Which of 11 crystals of space group Pmm2 has a band gap of 4.18 eV, within 0.10 eV? The band gap was calculated for one candidate at a time with G0W0@PBE in VASP. The geometries were taken from an earlier relaxation performed with PBE+D3(BJ). The mean atomic mass is available for all candidates and is tabulated here.

\begin{tabular}{lr}
\hline
candidate & mean atomic mass (u) \\
\hline
W3MoTe2Se6 & 114.71 \\
LiAuICl & 91.56 \\
W3MoSe8 & 106.60 \\
W3MoS8 & 75.33 \\
WMo3S8 & 60.68 \\
In2BrClO2 & 62.83 \\
AlB3N4 & 14.43 \\
Mo2SeS3 & 61.18 \\
ZnBeTeSe & 70.24 \\
Al2Se2BrCl & 54.54 \\
NaAuICl & 95.58 \\
\hline
\end{tabular}

The selection is guided by earlier results for crystals of space group Pmm2: in these, a higher mean atomic mass mostly goes with a smaller band gap.

Starting with W3MoS8, the result is 1.25 eV. The value lies below the target. AlB3N4, whose mean atomic mass is lower at 14.43 u, is therefore calculated next and gives 4.14 eV. This is the crystal that was looked for, and the search concludes after two runs.